The search covers 15 crystals that contain lithium, with the aim of finding a Young's modulus of 71.28 GPa (tolerance 6.00 GPa). Candidates were calculated one after another with PET-OMat-S in UPET. The candidates and their mean nearest-neighbour distances, as obtained in earlier calculations, are as follows.

<table>
<tr><th>candidate</th><th>mean nearest-neighbour distance (Å)</th></tr>
<tr><td>NaLiNb2O6 (R3)</td><td>1.989</td></tr>
<tr><td>Li2Y2MgSn (P-6m2)</td><td>2.963</td></tr>
<tr><td>Li2V3MnO8 (R3m)</td><td>1.974</td></tr>
<tr><td>Li4Cr3NiO8 (R-3m)</td><td>2.046</td></tr>
<tr><td>SrCa5Li3Pt3 (Cm)</td><td>2.785</td></tr>
<tr><td>LiSbTe2 (Fd-3m)</td><td>3.052</td></tr>
<tr><td>LiBePS4 (I-4)</td><td>2.129</td></tr>
<tr><td>LiLaGeP2 (Pmmm)</td><td>2.623</td></tr>
<tr><td>Li2NiCuO4 (I-4m2)</td><td>1.959</td></tr>
<tr><td>Li2SeS (P6_3mc)</td><td>2.481</td></tr>
<tr><td>Li6VBr2Cl6 (Fm-3m)</td><td>2.572</td></tr>
<tr><td>Na3LiBr2Cl2 (Cmm2)</td><td>2.577</td></tr>
<tr><td>LiPt7 (Fm-3m)</td><td>2.775</td></tr>
<tr><td>CaLiGa (P-6m2)</td><td>2.935</td></tr>
<tr><td>Li2TaPO6 (P4/m)</td><td>1.886</td></tr>
</table>

For crystals that contain lithium, earlier results indicate that the Young's modulus tends to be lower when the mean nearest-neighbour distance is larger. This was used to select the next candidate. The calculation for Li2TaPO6, taken first, yields 314.36 GPa. To lower the result, a candidate with a larger mean nearest-neighbour distance was selected: LiSbTe2, with 3.052 Å. It gives 45.41 GPa. A straight line through the last two results puts the target at a mean nearest-neighbour distance of about 2.940 Å. Of the remaining candidates, CaLiGa (2.935 Å) comes nearest and gives 36.77 GPa. Contrary to the expected trend, the result for CaLiGa is further from the target. The mean nearest-neighbour distance is therefore not all that counts. Further candidates were calculated. To raise the result, a candidate with a smaller mean nearest-neighbour distance was selected: SrCa5Li3Pt3, with 2.785 Å. It gives 33.93 GPa. Against the rule of thumb, SrCa5Li3Pt3 lies further from the target. Other factors than the mean nearest-neighbour distance evidently matter. The search continues. To raise the result, a candidate with a smaller mean nearest-neighbour distance was selected: LiLaGeP2, with 2.623 Å. It gives 73.37 GPa. This crystal is the one sought, and the search ends after five runs.